The search is for a crystal among 8 crystals of space group P-62m whose density is 10.43 g/cm³ within 0.20 g/cm³. Calculations with revPBE in SIESTA 5.4.2 are done for one candidate at a time. The known values of mean atomic mass for all candidates are given in the following table.

<table>
<tr><th>candidate</th><th>mean atomic mass (u)</th></tr>
<tr><td>Ta9Co2S6</td><td>114</td></tr>
<tr><td>TiCoSi</td><td>45</td></tr>
<tr><td>Ta2NbN3</td><td>83</td></tr>
<tr><td>Ta2WN3</td><td>98</td></tr>
<tr><td>Co9Rh2Ir</td><td>77</td></tr>
<tr><td>Co9RhIr2</td><td>85</td></tr>
<tr><td>TaNb5N6</td><td>61</td></tr>
<tr><td>Mg2Zn</td><td>38</td></tr>
</table>

Previous results on crystals of space group P-62m were used as a guide. For these, a higher mean atomic mass has mostly been accompanied by a higher density.

1. Starting with Co9RhIr2, a value of 11.44 g/cm³ is found.
2. This is too high, so a crystal with a lower mean atomic mass is taken next: Co9Rh2Ir, with a mean atomic mass of 77 u. It gives 10.49 g/cm³.

The result lies within tolerance, so this is the crystal being searched for.